## Si5Ge3Sn2 (R3m): choosing the strain along [0001] under uniaxial stress to reach a given volume per atom

At what strain along [0001] under uniaxial stress does the volume per atom of Si5Ge3Sn2 (R3m) come to 23.26 Å³, within 0.04 Å³? Calculations with r2SCAN in VASP provide the answer. I could run the calculations only at the following settings: -2.4, -1.2, 0, +1.2 and +2.4 %.

My first calculation was made at -1.2 % and gave 23.46 Å³. The last result was too high, and because stretching a crystal usually gives it more volume, the following run used -2.4 %. It returned 23.29 Å³. This falls within the tolerance, and the search was complete.